At what share of P replaced by As does the static permittivity of MgGeP2 (I-42d) reach 11.71, to within 0.05? This is answered with a series of r2SCAN calculations in the unnamed code. Only the settings 0, 25, 50 and 75 % are available for runs in this workflow.

We start at 25 %, which gives 10.99.
The value is below the target. With only one point, the direction is not yet known, so the next run is at 50 %, giving 11.34.
A straight line through the last two runs reaches the target at about 76 %. The nearest available setting is 75 %, which gives 11.73.
That is within the tolerance of the target value, and no further runs are needed.